### Finding a crystal with a chosen band gap among crystals of three elements

This section searches 12 crystals of three elements for a band gap of 2.5 eV, with a tolerance of 0.1 eV. The band gap is calculated for each candidate in turn, with N12 in VASP.

The candidates and their formation energy, as found in earlier calculations, are as follows.

| candidate | formation energy (eV/atom) |
|---|---|
| Ga4SbAs3 (Cm) | -0.250 |
| MgGeBi2 (I-42d) | 0.200 |
| WMo3N4 (P-3m1) | -0.301 |
| LuAuO2 (P6_3/mmc) | -2.168 |
| MgHfO3 (R3c) | -3.172 |
| Ba2SO (Pmma) | -2.072 |
| In6AsN5 (P31m) | 0.215 |
| ZnWO4 (P2/c) | -1.913 |
| Cd2SeS (I-42d) | -0.542 |
| VMo3N4 (P-3m1) | -0.549 |
| LiGaSe2 (I-42d) | -0.847 |
| Bi2SeO2 (I4/mmm) | -1.011 |

In earlier results for crystals of three elements, formation energy and band gap have mostly moved in opposite directions, a higher formation energy going with a smaller band gap. This helps decide which candidate to try.

Starting with Ga4SbAs3, the band gap comes out at 0.0 eV.

The result is below the target. The next candidate, Ba2SO, has a lower formation energy of -2.072 eV/atom and gives 1.5 eV.

Since the value is too low, the search turns to a lower formation energy, choosing MgHfO3 (-3.172 eV/atom). It gives 5.5 eV.

A linear estimate places the target at a formation energy of about -2.347 eV/atom. The nearest candidate still available is LuAuO2, with -2.168 eV/atom, and its result is 2.6 eV.

That matches the target of 2.5 eV, and the search stops with this crystal.